The target is a minimum direct gap of 1.370 eV for H3C4S3N (P2_1/c), with a tolerance of 0.010 eV. The setting varied is the pressure. Each run uses HSE06+D3 in VASP. Calculations are available only at 0, 0.5, 1 and 2 GPa.

The first run is at 0 GPa. It gives 1.469 eV. The first run used an extreme setting. Its value was too high. Only settings on one side remain. The next run uses 0.5 GPa. It gives 1.372 eV. The target of 1.370 eV is reached within the tolerance. The search ends after two runs.